For GaBN2 (R3m), the share of Ga replaced by Al that gives a band gap of 4.146 eV, within 0.020 eV, is sought with HSE06@PBE calculations in GPAW. Before these calculations, each structure was relaxed with PBEsol. Available settings for runs: 0, 33.3, 66.7 and 100 %, and none in between.

Starting at 100 % gives 4.465 eV.

The first run used the extreme setting and gave a value that is too high, so only settings on one side remain. The next is 66.7 %, which gives 4.401 eV.

Right direction, too short a step. The next run, at 33.3 %, gives 4.286 eV.

Not far enough yet. Continuing to 0 % gives 4.138 eV.

This is within tolerance of the target, 4.146 eV, and the search ends after four runs.